The question here is which of 10 crystals that contain molybdenum has a mean nearest-neighbour distance of 2.7490 Å, within 0.0200 Å. The mean nearest-neighbour distance is calculated with SevenNet-0 in SevenNet, one candidate at a time. The table below gives the known mean atomic mass of each candidate.

```
candidate   structure  mean atomic mass (u)
HfNiMo           Imma                   111
Nb2Mn3Mo         R-3m                    74
W3Mo2          I4/mmm                   149
MoN         NiAs type                    55
W5Mo2N7         P-6m2                    86
TiNi2MoSi2     Pmc2_1                    53
FeNi2Mo        P4/mmm                    67
Y5Mo2O12         C2/m                    44
WMo2N3          P-6m2                    70
W3Mo2C5         P-6m2                    80
```

Among crystals that contain molybdenum, a higher mean atomic mass has mostly gone with a larger mean nearest-neighbour distance in earlier results. That helped decide which candidate to try.

First came HfNiMo. Its mean nearest-neighbour distance came out at 2.7019 Å. The value is too low, so the next choice was W3Mo2, whose mean atomic mass is higher at 149 u. It came out at 2.7434 Å. Since that is close enough to 2.7490 Å, this crystal is the one the search was meant to find, and the search ends after two runs.